This section determines the strain along [010] under uniaxial stress that brings the mean nearest-neighbour distance of Si3Ge3SnC (Amm2) to 2.2501 Å within 0.0006 Å. The calculations use PET-OMat-S in UPET 0.3.1. Our calculations admit no settings other than -2, -1, 0, +1 and +2 %.

A first calculation at 0 % returns 2.2435 Å. The value so far is too low. Since stretching a crystal usually moves its atoms apart, the next run moves to +1 %, which gives 2.2465 Å. A linear estimate from the last two runs places the target near +2.2 %. We run at +2 %, the closest available setting, and obtain 2.2499 Å. The result is close enough to the target of 2.2501 Å, so no further run is needed.

The table below collects the runs just described and keeps the order in which they were carried out.

```
strain (%)  mean nearest-neighbour distance (Å)
0                                        2.2435
1                                        2.2465
2                                        2.2499
```